At what biaxial strain in the (11-20) plane does the mean nearest-neighbour distance of Al3As2P (P3m1) reach 2.425 Å, within 0.001 Å? We answer this with calculations using PET-MAD-S 1.6 in UPET. Only the following settings are available for runs: 0, +0.5, +1 and +1.5 %.

We begin at 0 % and obtain 2.415 Å.

The value so far is too low. Since stretching a crystal usually moves its atoms apart, the next setting should be +1 %. The run at +1 % gives 2.425 Å. That is within the tolerance, and the search is complete.